### Matching a target transverse speed of sound among crystals of space group I4mm

This brief searches 12 crystals of space group I4mm for one whose transverse speed of sound is 3.8 km/s, to within 0.1 km/s. Each candidate is calculated in turn with r2SCAN, using the unnamed plane-wave code.

For every candidate, the mean atomic mass is known in advance and given below.

| candidate | mean atomic mass (u) |
|---|---|
| TiAlCu | 46.1 |
| ScIrSi3 | 64.3 |
| BaSr2CaSb2O | 87.5 |
| Ta2V2Si4As3P | 69.3 |
| Ti2Al2RhIrRu2 | 80.9 |
| TiAlRu | 58.6 |
| BaCa3Sb2O | 73.9 |
| Ti2V2Si4As3P | 47.1 |
| TiAlIr | 89.0 |
| LaGa3Rh | 90.2 |
| TiAlAg | 60.9 |
| HfTi2C2N | 52.0 |

For crystals of space group I4mm, earlier results suggest that the mean atomic mass and the transverse speed of sound tend to move in opposite directions. Candidates with a higher mean atomic mass are therefore expected to have a lower transverse speed of sound.

1. The first candidate is TiAlIr, and its transverse speed of sound comes out as 2.9 km/s.
2. This is too low, so a crystal with a lower mean atomic mass is tried next: BaCa3Sb2O, whose mean atomic mass is 73.9 u. It gives 2.5 km/s.
3. For BaCa3Sb2O, the result moved away from the target. This shows that the mean atomic mass is not the whole story. The search goes on from here. To bring the value up, the search moves to a lower mean atomic mass. With 47.1 u, Ti2V2Si4As3P is chosen, and it gives 4.6 km/s.
4. A linear estimate from the last two results places the target near a mean atomic mass of 57.3 u. The closest remaining candidate is TiAlRu (58.6 u), which yields 3.7 km/s.

This crystal meets the target within the tolerance, which ends the search after four runs.